# What share of Ga replaced by Al brings GaP (zinc blende) to the wanted static permittivity

The task is to find the share of Ga replaced by Al at which GaP (zinc blende) has a static permittivity of 12.58, to within 0.10. The static permittivity is calculated with PBEsol in VASP 6.6.1. Keep in mind that the crystal can be computed at 0, 25, 50, 75 and 100 % only.

At 75 %, the first calculation gives 11.09. Too low so far. To learn which way the value moves, we make a second run at 25 %, which gives 12.12. A linear estimate based on the last two runs gives about 3 %. Running at the nearest setting, 0 %, yields 12.65. No more runs are needed, since this result is within the tolerance of the target.